Problem: which of 10 crystals that contain indium has a Young's modulus of 116 GPa, within 9 GPa? The Young's modulus is calculated for one candidate at a time with PBEsol in VASP.

The formation energy of each candidate is known from earlier calculations and is listed in the table below.

| candidate | structure | formation energy (eV/atom) |
|---|---|---|
| In2Co | I4/mcm | -0.021 |
| NaIn2TlC2 | P-6m2 | 0.853 |
| Ga2In3Sb2As3 | R3m | -0.135 |
| Y2ScInN4 | I-4m2 | -1.374 |
| Ga4InSb4P | I-4 | -0.138 |
| GaIn2Sb2P | I-4m2 | -0.101 |
| Ta3InC | Pm-3m | -0.044 |
| Ga5InP6 | Pmm2 | -0.358 |
| Y2Sc2InN5 | C2/m | -1.514 |
| GaInF6 | R-3 | -2.573 |

Among crystals that contain indium, earlier results show that the Young's modulus is mostly lower where the formation energy is higher. This rule guides the search.

To start, we take GaIn2Sb2P, which gives 69 GPa. As the value falls short of the target, the next candidate should have a lower formation energy. This is Ga5InP6, at -0.358 eV/atom, which gives 122 GPa. That result matches the target of 116 GPa, and the search stops after two runs.